# Matching a target work function across sheets that contain niobium

The goal is a work function of 5.791 eV, within 0.050 eV, among 12 sheets that contain niobium. We calculate candidates one by one with rev-vdW-DF2 in CP2K. Earlier calculations give the mean nearest-neighbour distance for every candidate, as the following table shows.

\begin{tabular}{lrr}
\hline
candidate & form & mean nearest-neighbour distance (Å) \\
\hline
NbO2 & single layer & 2.09 \\
TaNbSe2S2 & 2 layers & 2.51 \\
NbS2 & single layer & 2.49 \\
Nb2PdS6 & single layer & 2.42 \\
NbMoTe4 & single layer & 2.80 \\
Nb3MoS8 & 2 layers & 2.46 \\
NbSe2 & parallel, Se over Se & 2.62 \\
NbWTe3S & single layer & 2.62 \\
NbWS4 & 2 layers & 2.43 \\
Nb2PdSe6 & single layer & 2.55 \\
NbWSe4 & single layer & 2.57 \\
HfNbS4 & 2 layers & 2.50 \\
\hline
\end{tabular}

Earlier results for sheets that contain niobium show that those with a larger mean nearest-neighbour distance mostly have a smaller work function. We use this to guide the choice.

First comes NbMoTe4, with a result of 5.008 eV. We need a higher result, so we take NbSe2, with a smaller mean nearest-neighbour distance of 2.62 Å. The calculation gives 5.762 eV. This is the crystal we look for, and no further candidates are needed.